Calculations at the mBJ level in VASP are used here to find at which biaxial strain in the (010) plane the minimum direct gap of BN (Fmm2) equals 6.081 eV, within 0.030 eV. All structures come from an earlier relaxation with rev-vdW-DF2. The available settings are -3, -1.5, 0, +1.5 and +3 %, and runs at settings in between are not possible.

The first run, at 0 %, gives 6.336 eV.

Since the value is too high and a single run gives no direction, +3 % is tried next, with a result of 6.093 eV. The search is complete after two runs, since the value meets the tolerance.